The task: find the strain along [1-100] under uniaxial stress at which the volume per atom of BiSb3Te6 (R3m) comes to 33.62 Å³, within 0.03 Å³. The runs use PET-MAD-S 1.6+D3(BJ) in UPET 0.3.1. We may pick from -2.4, -1.2, 0, +1.2 and +2.4 %. No other setting can be run.

We start at 0 %. The result is 33.38 Å³. We know that stretching a crystal usually gives it more volume. The current value is too low. This points to +2.4 % as the next setting. The result is 33.61 Å³. It meets the tolerance. In total the search took two runs.